### Tuning the band gap of GeS (Pnma) by biaxial strain in the (100) plane

This experiment determines, with rev-vdW-DF2 in VASP 6.6.1, the biaxial strain in the (100) plane at which GeS (Pnma) has a band gap within 0.020 eV of 1.041 eV. The protocol allows calculations at -1.5, -1, -0.5 and 0 % and at no intermediate or further settings.

At -1 % the first result is 0.867 eV. Too low. To learn which direction raises it, the next run is at -1.5 %, which gives 0.759 eV.

A straight line through the last two runs reaches the target at about -0.19 %. The nearest available setting is 0 %, which gives 1.084 eV. Bracket: -1 % to 0 %. Next run at -0.5 %, within the bracket: 0.976 eV. Settings -0.5 % and 0 % are neighbours, and the target of 1.041 eV lies between their results. Neither result is acceptable. The closest is that for 0 %, namely 1.084 eV, and linear interpolation between the two suggests the target would be met at about -0.20 %.